The aim is to find, among 13 crystals that contain nitrogen, one with a minimum direct gap of 0.826 eV within 0.100 eV. Candidates are calculated one after the other with LDA in VASP. Structural relaxation was done separately, with PBE, before these calculations. For all candidates, the mean atomic mass is known in advance:

| candidate | mean atomic mass (u) |
|---|---|
| Y2Al3BN6 (Cm) | 29 |
| Y2Sc2InN5 (I4/mmm) | 45 |
| ScAl2InN4 (P3m1) | 34 |
| InAlN2 (P3m1) | 42 |
| Hf3N4 (Fd-3m) | 84 |
| GaInN2 (Pmc2_1) | 53 |
| Li16Nb2N8O (R-3) | 16 |
| ZrSi5N8 (Pm) | 25 |
| Cs2Mg3SeN2 (P6/mmm) | 56 |
| AlB2N3 (Imm2) | 15 |
| Sc2GaInN4 (I-4m2) | 41 |
| Sc3AlGaN5 (R3m) | 30 |
| Sc2InN3 (C2/m) | 41 |

Among crystals that contain nitrogen, a higher mean atomic mass has mostly gone with a smaller minimum direct gap in earlier results, and the search uses this as a guide.

A first calculation for Sc3AlGaN5 gives 1.438 eV.

This is too high, so a crystal with a higher mean atomic mass is next: Sc2GaInN4, with a mean atomic mass of 41 u. It gives 1.607 eV.

The result for Sc2GaInN4 moved away from the target, against the rule of thumb, so the mean atomic mass is not all that counts. The search continues. Being above the target, this calls for a higher mean atomic mass. GaInN2, at 53 u, gives 0.399 eV.

A straight line through the last two results puts the target at a mean atomic mass of about 49 u. Of the remaining candidates, Y2Sc2InN5 comes nearest (45 u) and gives 0.214 eV.

Y2Sc2InN5 does not follow the expected trend: its result moved away from the target. Other factors besides the mean atomic mass matter, and further candidates are calculated. Being below the target, this calls for a lower mean atomic mass. InAlN2, at 42 u, gives 0.885 eV.

This crystal satisfies the tolerance and is the one looked for, and the search concludes after five runs.